Using UPET with PET-OMAD-S, I determine at which share of Zn replaced by Mg the maximum zone-centre vibration frequency of Zn2Ag (P6_3/mmc) is 429.6 cm⁻¹, to within 8.0 cm⁻¹. I can run the calculations only at the following settings: 0, 25, 50, 75 and 100 %.

My first calculation is at 75 %, with a result of 414.4 cm⁻¹. The result falls short of the target. To see which way to move, I make a second run at 100 %, which gives 454.7 cm⁻¹. Between 75 % and 100 % there is no further setting to try, and the target of 429.6 cm⁻¹ falls between their results. Neither is within the tolerance. Closest: 75 %, giving 414.4 cm⁻¹. Linear estimate for the target: about 84 %.